To find the strain along a shortest lattice vector under uniaxial stress giving WMo3S8 (single layer) a band gap of 1.37 eV (tolerance 0.02 eV), a series of PBE calculations was run in PySCF. All calculations used geometries relaxed beforehand with r2SCAN. Settings other than 0, +1.5, +3 and +4.5 % cannot be run.

A first calculation at 0 % yields 1.61 eV. Run 1 was made at an extreme setting. Its result exceeds the target, which leaves the settings on one side as the only candidates. +1.5 % follows and yields 1.48 eV.

A straight line through the last two points meets the target at about +2.8 %, so the next run is at +3 %, the nearest available setting. It gives 1.36 eV. This meets the target of 1.37 eV within the tolerance, and the search stops here.